Our aim was to locate the strain along [001] under uniaxial stress at which Na5LiSe6 (P-62m) has a mean nearest-neighbour distance of 2.7072 Å, allowing a deviation of 0.0005 Å, and we did this through a series of PBEsol calculations in VASP. Only the settings -1.6, -0.8, 0, +0.8 and +1.6 % were available for runs, and no values between them have been computed.

The first run, at -0.8 %, gave 2.7008 Å. Since stretching a crystal usually moves its atoms apart, and the value found so far was too low, the search shifted to 0 %, where the result was 2.7054 Å. The value moved toward the target but did not reach it, so we pushed on to +0.8 % and obtained 2.7060 Å. The last two runs, joined by a straight line, point to about +2.40 %. At +1.6 %, the nearest setting we could use, the calculation gave 2.7073 Å. This lies within the tolerance, so the search ended here after four runs.